To find a crystal with an elastic constant C11 of 177 GPa (within 10 GPa) among 9 crystals of two elements, I ran r2SCAN calculations in the unnamed plane-wave code, one candidate after another.

For each candidate, the mean nearest-neighbour distance is known from earlier work, and I've listed it below.

| candidate | structure | mean nearest-neighbour distance (Å) |
|---|---|---|
| AuPd | CsCl type | 2.766 |
| CO2 | P4_12_12 | 1.368 |
| NbO | Pm-3m | 2.109 |
| SnS2 | Fd-3m | 2.578 |
| La2O3 | P-4m2 | 2.415 |
| Co3As | Pm-3n | 2.335 |
| CdP2 | I4_122 | 2.349 |
| SiGe | wurtzite | 2.396 |
| Ge3As4 | P-43m | 2.472 |

I chose candidates with one trend in mind: in earlier results for crystals of two elements, those with a larger mean nearest-neighbour distance tend to have a lower elastic constant C11.

I started with CO2, which came out at 374 GPa.

Since the result is above the target, I picked NbO, whose mean nearest-neighbour distance is larger, at 2.109 Å. It came out at 563 GPa.

With NbO the search went backwards, despite the rule of thumb, so the mean nearest-neighbour distance evidently isn't everything. Being above the target, this pointed towards a larger mean nearest-neighbour distance, so I took AuPd next, with a mean nearest-neighbour distance of 2.766 Å, and got 171 GPa.

This crystal fits the target, so no further candidates needed checking.